Finding the biaxial strain in the (010) plane that gives Cd4B3SbO10 (Cm) a desired volume per atom

We want to find the biaxial strain in the (010) plane at which Cd4B3SbO10 (Cm) has a volume per atom of 12.31 Å³, to within 0.02 Å³, using MACE-MPA-0 calculations in MACE. Calculations are available only at the following settings: -3, -2, -1 and 0 %.

At 0 %, the first run gives 12.80 Å³. With the result too high, we can rely on a simple physical fact: stretching a crystal usually gives it more volume. The setting that this suggests next is −1 %, and it gives 12.63 Å³.

A straight line through the last two runs reaches the target at about −2.9 %. The nearest available setting is −3 %, which gives 12.31 Å³. With that, the target is met within the tolerance, and the search ends.